### Control of the minimum direct gap of KLaZr2O6 (I-42m) through the pressure

This section determines the pressure at which KLaZr2O6 (I-42m) has a minimum direct gap of 3.93 eV, to within 0.01 eV, using LDA calculations in Quantum ESPRESSO 7.5. I could run the calculations only at the following settings: 0, 1.5, 3 and 4.5 GPa.

The first run, at 1.5 GPa, gave 3.86 eV. Too low a value and no indication of direction led to a second run, at 4.5 GPa, which yielded 3.93 eV. The result meets the target of 3.93 eV within the tolerance, which ended the search after two runs.